**Search over strain along [010] under uniaxial stress for the uniaxial stress of Hf2TiVO8 (P2)**

Calculations with PBEsol in VASP were used to find the strain along [010] under uniaxial stress at which the uniaxial stress of Hf2TiVO8 (P2) came to 3.426 GPa, to within 0.300 GPa. Runs were available for -2.4, -1.2, +1.2 and +2.4 %, and only for these.

At +1.2 %, the starting point, the result was 1.762 GPa. The result up to this point was too low, and more stretching needs more tensile stress. The search accordingly moved to +2.4 %, where the value was 3.539 GPa. The search ended here, since the result was within the tolerance.